Finding the biaxial strain in the (0001) plane that gives SnSb2Te4 (R-3m) the wanted minimum direct gap

Calculations with VASP 6.6.1 at the r2SCAN+rVV10 level are employed to determine the biaxial strain in the (0001) plane at which the minimum direct gap of SnSb2Te4 (R-3m) equals 0.49 eV within 0.01 eV. Only the settings -2.4, -1.2, 0, +1.2 and +2.4 % are accessible to the calculations, which restricts the comparison to these points.

The search begins at -1.2 %, where the result is 0.45 eV.
The result falls short of the target, but one run alone does not reveal which way to move, so a further calculation at +1.2 % follows and gives 0.34 eV.
Linear estimation from the two most recent results places the target near -2.1 %. The closest setting on offer is -2.4 %, where the result is 0.49 eV.
The result is therefore close enough to the target, and the search concluded after three runs.

Taken together, these calculations are summarized below in the order in which they were made.

| strain (%) | minimum direct gap (eV) |
|---|---|
| -1.2 | 0.45 |
| 1.2 | 0.34 |
| -2.4 | 0.49 |